**Dependence of the in-plane stress of GaAs (wurtzite) on biaxial strain in the (11-20) plane**

The question was at which biaxial strain in the (11-20) plane the in-plane stress of GaAs (wurtzite) comes to −2.21 GPa, within 0.50 GPa. We answered it with LDA calculations in SIESTA 5.4.2. Only the settings -3, -1.5, +1.5 and +3 % can be computed.

The initial run at −3 % resulted in −4.84 GPa.
So far the result is too low. It is known that more stretching needs more tensile stress. The search therefore moves to −1.5 %. There the value is −2.42 GPa.
This meets the tolerance. In total, the search required two runs.